This section finds the pressure at which AlGa2BAs4 (Pm) has a band gap of 1.16 eV, within 0.01 eV. The runs use HSE06@PBE in GPAW. The geometry of each crystal was relaxed beforehand, using PBE. The calculations cover only the settings 0, 1.5, 3 and 6 GPa.

The search starts at 1.5 GPa. This gives 1.19 eV. This is above the target. A second run, at 6 GPa, is needed to find the direction. It gives 1.25 eV. A linear estimate from the last two runs puts the target near -0.8 GPa. The closest available setting is 0 GPa, which gives 1.15 eV. This lies close enough to the target of 1.16 eV. The search stops after three runs.